# Which of the sheets that contain zirconium has the wanted ionisation energy: work so far

Among 11 sheets that contain zirconium, we want one with an ionisation energy of 6.17 eV, accepting a deviation of up to 0.02 eV. The candidates are run one by one with PBE+D3(BJ) in VASP.

The table below lists the band gap of each candidate, taken from earlier calculations.

```
candidate                 form  band gap (eV)
ZrHfSeS3          single layer          0.814
Zr3HfSe8              3 layers          0.252
ZrNCl                 2 layers          1.837
Zr2PtSnS8         single layer          0.959
ZrS2       parallel, S over Zr          0.922
ZrHf2S6               2 layers          1.067
ZrTi2SnS8             2 layers          0.260
ZrHf2TiS8             2 layers          0.566
ZrHf2SeS5             2 layers          0.826
ZrSn3Se8              2 layers          0.273
ZrHf3S8           single layer          1.141
```

We let earlier results guide the search. For sheets that contain zirconium, those with a larger band gap have mostly shown a higher ionisation energy.

1. A first run for ZrNCl yields 6.59 eV.
2. The result is above the target, which points to a crystal with a smaller band gap. Next is ZrHf3S8 (1.141 eV), giving 6.34 eV.
3. The last two results define a straight line that reaches the target at a band gap of about 0.668 eV. Among those left, ZrHf2TiS8 is closest (0.566 eV), and its result is 6.16 eV.

This is within the tolerance, so this crystal is the one sought.